The task here is to find, among 10 crystals of space group Cm, a crystal whose effective electron mass is 0.28 mₑ within 0.02 mₑ. Each candidate is calculated in turn with GLLB-SC in GPAW 26.7.0. The geometries entering these calculations come from an earlier relaxation with PBE. The following table gives the band gap for each candidate. All values come from earlier calculations.

| candidate | band gap (eV) |
|---|---|
| Ga3As2P | 1.167 |
| MgBeCd2Te4 | 2.269 |
| Si4SnC5 | 2.063 |
| Ga3InP4 | 1.707 |
| HfSi4C5 | 2.417 |
| Zn3CdO4 | 1.661 |
| Rb4Si2GeCS2 | 2.651 |
| Si6Ge5Sn | 0.531 |
| Zn2Cd4Te3Se3 | 1.090 |
| B6PN5 | 2.257 |

The search is guided by a trend seen in earlier results for crystals of space group Cm, namely that those with a larger band gap mostly also have a larger effective electron mass.

The search opens with Ga3InP4, which gives 0.15 mₑ.

Too low. Following the rule of thumb, we move to a larger band gap and calculate B6PN5 (2.257 eV), which gives 0.49 mₑ.

A straight line through the last two results puts the target at a band gap of about 1.917 eV. Of the candidates left, Si4SnC5 comes nearest, at 2.063 eV, and it gives 0.31 mₑ.

At this point the search has come up empty. Read through the rule that steered the search, the results so far suggest that the crystal we want should have a band gap between 1.707 eV and 2.063 eV. None of the candidates we have not yet tried has a value in that window. Of all the crystals computed, Si4SnC5 came closest, at 0.31 mₑ.